I wanted to know at which strain along [001] under uniaxial stress the maximum atomic spin moment of MnAlGe (P4/nmm) would come to 1.62 μB, within 0.01 μB. This was worked out with PBEsol calculations in GPAW 26.7.0. For this question, the available settings were -3, -2, -1 and 0 %, and each run used one of these values.

The first setting tried was -1 %, and the result was 1.69 μB. The value was above the target. Since one run could not show the direction, a second run was made at 0 %, which gave 1.74 μB.

A linear estimate from the last two runs put the target at about -2.4 %. The closest setting available was -2 %, and the run there gave 1.65 μB. The last two runs, joined by a straight line, pointed to about -2.7 %. Since the nearest available setting was -3 %, the run was made there. It gave 1.61 μB. The result was within the tolerance, and the search ended here after four runs.